Calculations with AM05, run in SIESTA, are used to find the pressure at which Ni4GeSn (P-6m2) has a lattice parameter c of 5.0668 Å to within 0.0030 Å. No settings other than 0, 2.5, 5 and 7.5 GPa are available for calculation.

The search starts at 7.5 GPa, which gives 5.0458 Å. Current value: too low. As pressure usually shortens the lattice parameters, the search turns to 2.5 GPa, which returns 5.0884 Å. A linear estimate from the last two runs puts the target near 5.0 GPa. The closest setting available, 5 GPa, gives 5.0682 Å. That meets the target of 5.0668 Å within the tolerance, and the search stops after three runs.

The table below gives every run, in chronological order.

```
pressure (GPa),c (Å)
7.5,5.0458
2.5,5.0884
5,5.0682
```